## Search over biaxial strain in the (0001) plane for a target volume per atom in ZnCdO2 (R3m)

We search for the biaxial strain in the (0001) plane at which the volume per atom of ZnCdO2 (R3m) reaches 14.789 Å³ within 0.030 Å³, using PBE calculations in VASP. The available settings are limited to -1, 0, +1 and +2 %.

A first run at -1 % gives a value of 14.435 Å³.
So far the result is too low. From physics, stretching a crystal usually gives it more volume. This points to 0 %, and the run gives 14.607 Å³.
A straight line through the last two runs reaches the target at about +1.1 %. The nearest available setting is +1 %, which gives 14.777 Å³.
This lies within the tolerance of the target, and the search ends here.